Finding a target ionisation energy among films with (001) faces that contain oxygen

The question here was which of the 13 films with (001) faces that contain oxygen reaches an ionisation energy of 4.77 eV to within 0.10 eV. I used PBE in GPAW and calculated the candidates one after the other. From earlier calculations, I already knew the mean nearest-neighbour distance of each candidate. These values are listed here:

```
candidate       crystal structure                   film  mean nearest-neighbour distance (Å)
HfSnO4(001)                  P2/c                 10.6 Å                                 2.07
Sr2ZrHfO6(001)             P2_1/c                 11.7 Å                                 2.12
GeSnO4(001)                  P2/c                  5.1 Å                                 1.82
SiO2(001)                P4_12_12                  8.8 Å                                 1.61
ZrO2(001)                I4_1/amd                  8.1 Å                                 2.08
Ti3S2O4(001)                    –  7 Å, S at the surface                                 2.02
ZnSnO3(001)                  C2/m                 18.0 Å                                 1.97
TiO2(001)                    Pnma                 13.6 Å                                 1.86
TaNO(001)                  P2_1/c                  5.2 Å                                 1.93
AlInO3(001)                  C2/m                 17.6 Å                                 1.85
SnO2(001)                  rutile                  9.7 Å                                 2.02
CeO2(001)                I4_1/amd                  5.9 Å                                 2.22
ZrTiO4(001)              P2_12_12                 11.4 Å                                 1.95
```

I chose the next candidate based on earlier results for films with (001) faces that contain oxygen, where a larger mean nearest-neighbour distance usually comes with a lower ionisation energy.

1. My first calculation was for SiO2(001), with a result of 8.10 eV.
2. Because the result was too high, I looked for a larger mean nearest-neighbour distance and chose ZrO2(001) at 2.08 Å. I got 5.95 eV.
3. The value was too high. I therefore picked CeO2(001), with a larger mean nearest-neighbour distance of 2.22 Å, and got 4.84 eV.

So this is the crystal I was searching for, and I stopped at this point.